Selection from crystals that contain selenium by density

Calculations with PBEsol in VASP were performed for one candidate at a time, to identify which of 10 crystals that contain selenium has a density of 8.1 g/cm³ within 0.2 g/cm³.

Known values of the mean atomic mass for the candidates are as follows.

| candidate | structure | mean atomic mass (u) |
|---|---|---|
| Sb2Se3 | R-3m | 96.09 |
| BeTeSe3 | cubic perovskite | 74.71 |
| MgPb2Se3 | P3m1 | 112.60 |
| Sb2Se3 | C2/m | 96.09 |
| PtSeS | P3m1 | 102.04 |
| WSeS | P-3m1 | 98.29 |
| CaSe | zinc blende | 59.52 |
| InSe | Cm | 96.90 |
| Sn3Se | Cu3Au type | 108.78 |
| TlBiSe2 | R-3m | 142.83 |

The choice of candidates relied on earlier results for crystals that contain selenium, in which the density is mostly higher where the mean atomic mass is higher. The search starts with Sb2Se3 (C2/m), which gives 5.8 g/cm³. Too low. Moving to a higher mean atomic mass, the next candidate is MgPb2Se3 (112.60 u), which yields 5.6 g/cm³. MgPb2Se3 moved the result away from the target. The mean atomic mass thus does not fully govern the outcome, and the search was continued. Since the value falls short of the target, TlBiSe2 was taken next because of its higher mean atomic mass of 142.83 u. The result is 8.2 g/cm³. The result matches the target of 8.1 g/cm³ within the tolerance, so this is the crystal sought.